The task is to tune the pressure for CdAs2 (I4_122) until its band gap is 0.57 eV, give or take 0.01 eV. Each run is a GLLB-SC calculation in GPAW. Geometry: relaxed with PBEsol before the calculations shown here. The available settings are 0, 1.5, 3 and 4.5 GPa. No other values can be run.

First run: 0 GPa. Result: 0.59 eV. The first run used the setting at one end of the range, and its value came out too high. Only settings on one side remain, so 3 GPa is next. It gives 0.53 eV. A straight line through the last two runs reaches the target at about 1.0 GPa. The nearest available setting is 1.5 GPa. It gives 0.57 eV. This meets the target of 0.57 eV. The search took three runs.